At which pressure does the lattice parameter c of W5Mo2N7 (P-6m2) reach 20.01 Å, within 0.01 Å? I answer this with PBEsol calculations in VASP. The settings I can compute are limited to 0, 2, 4 and 6 GPa.

I start at 0 GPa and obtain 20.06 Å. So far the result is too high. Because pressure usually shortens the lattice parameters, the next run used 2 GPa. It gives 20.04 Å. Since the last step helped but did not suffice, I go further, to 6 GPa, and obtain 19.98 Å. A straight line through the last two runs reaches the target at about 4.0 GPa. The nearest available setting is 4 GPa, which gives 20.01 Å. This result lies within the tolerance of the target, and I stop after four runs.